## Density of CoNi4Cu5 (P-6m2) as a function of pressure

This section determines the pressure at which the density of CoNi4Cu5 (P-6m2) reaches 9.522 g/cm³, within 0.040 g/cm³. The question is answered by calculations with PET-OMat-S in UPET 0.3.1. The set of permitted settings comprises 0, 5, 10 and 20 GPa and nothing beyond these.

At 0 GPa, the first run produces a value of 9.044 g/cm³. The result so far is too low. The relation that pressure raises the density determines the side on which the search continues, and the calculation at 10 GPa yields 9.511 g/cm³. With this result the target of 9.522 g/cm³ is met within the tolerance, and the search is complete.